Screening crystals of four elements by their density

Which of 16 crystals of four elements has a density of 1.2 g/cm³, within 0.2 g/cm³? To find out, we calculate the density with PET-OMAD-S in UPET, one candidate at a time.

We do not need to calculate the mean atomic mass, because it is already known for all candidates, and the table lists it.

| candidate | mean atomic mass (u) |
|---|---|
| YSc3Al2N6 (P3m1) | 30.1 |
| KLi3H8N4 (I-4) | 7.8 |
| Hf2TiSiO8 (I-4m2) | 46.7 |
| Mg4Ag4Bi3Sb (P-43m) | 106.4 |
| Sc2Ru2SiGe (Pmn2_1) | 65.5 |
| TiTa4WC6 (P3m1) | 85.6 |
| AlIn3SbP3 (Pmm2) | 73.3 |
| MgCd4Te3Se2 (I-4m2) | 101.5 |
| BaZrSi2Ge2 (Imm2) | 71.7 |
| CdSnBiAs (R3m) | 128.8 |
| ZnPb2Te2S (P-3m1) | 127.8 |
| Mg6TeSe3S2 (C2) | 47.9 |
| HgSn2Pb2Te5 (P4mm) | 149.0 |
| Li2TlCuS2 (P-6m2) | 57.7 |
| Sc2Al3GaN6 (Cm) | 27.1 |
| SrCaCd4P4 (C2/m) | 70.1 |

To choose among the candidates, we relied on a trend seen in earlier results for crystals of four elements: a higher mean atomic mass mostly goes with a higher density.

1. The first candidate is Hf2TiSiO8, and its density comes out as 6.8 g/cm³.
2. That is too high. The next candidate should have a lower mean atomic mass, so we choose Sc2Al3GaN6, with 27.1 u, and obtain 4.7 g/cm³.
3. That lies above the target, so we move to KLi3H8N4, which has a lower mean atomic mass of 7.8 u. The calculation gives 1.2 g/cm³.

This is the crystal we were looking for, so the search ends here after three runs.